Which of 9 films that contain indium has an ionisation energy of 5.6 eV, within 0.1 eV? The ionisation energy is calculated with optB88-vdW in SIESTA, one candidate at a time. Structure relaxation was done separately, with PBEsol, ahead of the calculations reported here.

For every candidate, earlier calculations provide the band gap, listed below.

| candidate | crystal structure | film | band gap (eV) |
|---|---|---|---|
| AlIn2Sb2N(11-20) | P3m1 | 8.3 Å | 0.2 |
| InAgO2(11-20) | R-3m | 4.9 Å | 0.7 |
| GaIn2P3(11-20) | P3m1 | 4.1 Å | 1.8 |
| GaIn2As3(100) | I-4m2 | 6.3 Å | 0.3 |
| InN(110) | zinc blende | 3.5 Å | 1.3 |
| AlInO3(11-20) | R3c | 7.7 Å | 1.8 |
| VInC2(10-10) | P6_3mc | 5.9 Å | 0.3 |
| GaIn4P5(100) | Imm2 | 8.2 Å | 1.3 |
| AlGa2In2P5(010) | Imm2 | 4.0 Å | 1.7 |

For films that contain indium, earlier data suggest the band gap and the ionisation energy mostly rise together: a larger band gap usually means a higher ionisation energy. This steers the search.

We start with AlIn2Sb2N(11-20). Its ionisation energy comes out at 4.8 eV. Below target. Next is InN(110), chosen for its larger band gap (1.3 eV), and it gives 5.6 eV. That matches 5.6 eV closely enough, so this crystal is the one.